Search over pressure for a target lattice parameter b in AlB3N4 (Imm2)

At which pressure does the lattice parameter b of AlB3N4 (Imm2) come to 12.14 Å, within 0.07 Å? Calculations with PBE+D3(BJ) in the unnamed code give the answer. Calculations are available only at the following settings: 0, 2, 4 and 6 GPa.

The first run, at 0 GPa, gives 13.30 Å.

Given that the value is too high and that pressure usually shortens the lattice parameters, the appropriate next setting is 4 GPa. It yields 12.18 Å. This meets the target within the tolerance. In total the search took two runs.